The aim here is to find the pressure at which Mg2GeSnO6 (R3) attains a minimum direct gap of 3.41 eV, to within 0.02 eV. The answer comes from calculations with PBEsol, run in VASP. Calculations are available only at the following settings: 0, 2, 4 and 8 GPa.

An initial run is made at 0 GPa, and it gives 3.29 eV. The search began at the very edge of the available settings, and that first result fell short. The next step was therefore 4 GPa, and it produced 3.46 eV.

A straight line through the previous two results meets the target at approximately 2.8 GPa. Running at the nearest available setting, 2 GPa, gives 3.38 eV. This search finds no suitable setting. The results for the neighbouring settings 2 GPa and 4 GPa enclose 3.41 eV, though neither comes within the tolerance. The nearer result belongs to 2 GPa, at 3.38 eV, and a linear interpolation between the pair meets the target at about 2.8 GPa.